The question considered here is the biaxial strain in the (001) plane at which ZnSnP2 (I-42d) attains an in-plane stress of 2.130 GPa, with a tolerance of 0.200 GPa. Calculations with PBEsol, carried out in VASP 6.6.1, are used to answer it. Calculations are available only at -2, -1, +1 and +2 %.

The first run, at −1 %, gives −1.125 GPa. Because more stretching needs more tensile stress, a value that is too low points to +1 % as the next setting. This run gives 1.054 GPa. A linear estimate from the last two runs places the target at about +2.0 %. The run is made at +2 %, the nearest available setting, and gives 2.040 GPa. This satisfies the tolerance. The search therefore ends, having required three runs in total.

The runs described above are listed below in the order in which they were carried out.

<table>
<tr><th>strain (%)</th><th>in-plane stress (GPa)</th></tr>
<tr><td>−1</td><td>−1.125</td></tr>
<tr><td>1</td><td>1.054</td></tr>
<tr><td>2</td><td>2.040</td></tr>
</table>